Which of 12 films with (10-10) faces has an ionisation energy of 7.264 eV, within 0.100 eV? Candidates are calculated one at a time with PBEsol in SIESTA 5.4.2. Values of the band gap from earlier calculations are available for the candidates and are summarised below.

```
candidate         crystal structure                     film  band gap (eV)
Sr2MgH5Cl(10-10)                  –   9 Å, Cl at the surface            2.1
InN(10-10)                        –  12 Å, In at the surface            0.3
ScGaO3(10-10)              P6_3/mmc                    8.6 Å            1.4
GaIn3N4(10-10)                    –  12 Å, Ga at the surface            0.4
ZnS(10-10)                 wurtzite                    9.8 Å            2.7
BaCl2(10-10)                  P-62m                    6.9 Å            5.4
K2Sn2SbAs(10-10)                  –   7 Å, Sb at the surface            0.3
MgCd2O3(10-10)                P-3m1                    5.6 Å            0.7
Zn3Te2Se(10-10)                   –  11 Å, Se at the surface            1.7
KSnAs(10-10)                      –   7 Å, As at the surface            0.4
ZnTe(10-10)                       –  11 Å, Te at the surface            1.9
ZnO(10-10)                 wurtzite                    5.6 Å            1.6
```

Among films with (10-10) faces, a larger band gap has mostly gone together with a higher ionisation energy in earlier results, and the choice was made accordingly.

The search begins with KSnAs(10-10), which gives 2.994 eV. Since the value is too low, the next candidate should have a larger band gap. BaCl2(10-10) (5.4 eV) is chosen and gives 7.215 eV. This is the crystal being searched for, and the search ends after two runs.